Finding a crystal with a set defect formation energy among point defects in crystals that contain magnesium

In this section I try to find which of 9 point defects in crystals that contain magnesium has a defect formation energy of 1.711 eV to within 0.200 eV, calculating the defect formation energy of one candidate after another with SevenNet-0 in SevenNet 0.13.0.

The outward shift of the neighbours of each candidate is already known from earlier calculations and is listed in the table below.

| candidate | crystal structure | defect | mean outward shift of neighbours (Å) |
|---|---|---|---|
| Mg5Zn3O8 | C2/m | O vacancy (site 3 of 4), cell of 31 atoms | −0.1 |
| MgTi2O5 | Cmcm | O vacancy (next to 2 Mg and 2 Ti), cell of 47 atoms | 0.2 |
| MgZn3Hg2S6 | Cm | S vacancy (site 5 of 6), cell of 23 atoms | −0.1 |
| Mg2ZnO3 | P2_1/m | O vacancy (next to 3 Mg and 3 Zn), cell of 23 atoms | 0.0 |
| Mg2HgTe2Se | I-4m2 | Mg-on-Hg antisite, +2.4% biaxial strain in the (001) plane, cell of 30 atoms | −0.1 |
| Mg2CdO3 | I-4m2 | Mg vacancy, cell of 29 atoms | 0.4 |
| MgHgTeSe | P3m1 | Se vacancy, cell of 35 atoms | −0.2 |
| MgZnSiO4 | Imma | Zn vacancy, cell of 27 atoms | 0.1 |
| Mg2Ga3InO8 | R-3m | Mg vacancy, cell of 27 atoms | 0.1 |

Since earlier results for point defects in crystals that contain magnesium show that a larger outward shift of the neighbours generally comes with a higher defect formation energy, this was used as a guide in the search.

1. Starting with the Zn vacancy in MgZnSiO4, the defect formation energy comes out as 4.271 eV.
2. Since the result is too high, I chose a crystal with a smaller outward shift of the neighbours next, namely the S vacancy in MgZn3Hg2S6 (−0.1 Å), and it gives 1.661 eV.

This value is sufficiently close to the target, so this crystal is the one the search was aiming for.